Our question is at what pressure the volume per atom of Sc3In2N5 (Immm) reaches 10.5 Å³, allowing a tolerance of 0.1 Å³. To answer it, we run calculations with LDA in Quantum ESPRESSO. Only 0, 5, 10 and 20 GPa are available as settings for the runs, and any answer must be chosen from among them.

Our first calculation, at 0 GPa, yields 11.4 Å³.
Since the result so far is too high and since pressure lowers the volume per atom, the sensible next step is 10 GPa. Running it gives 10.9 Å³.
A straight line through the last two runs reaches the target at about 18.0 GPa. The nearest setting available is 20 GPa, and it gives 10.5 Å³.
The result lies within the tolerance, which means the search is finished. Reaching 10.5 Å³ took three runs.